Runs with PET-MAD-S 1.6 in UPET are used to find the biaxial strain in the (001) plane at which the volume per atom of Ag3As (Pmm2) equals 17.780 Å³ within 0.030 Å³. Calculations are available only at the following settings: -2, -1, 0, +1 and +2 %.

The search begins at 0 %, with a result of 17.714 Å³. The value so far is too low. Since stretching a crystal usually gives it more volume, the next run moves to +2 %, which gives 17.966 Å³.

With the target between the values at 0 % and +2 %, the setting +1 % is tried. It yields 17.865 Å³. No setting meets the tolerance. The target of 17.780 Å³ lies between the results for the neighbouring settings 0 % and +1 %, but neither is close enough. The nearer one is 0 %, with 17.714 Å³. A straight line between the two results reaches the target at about +0.4 %.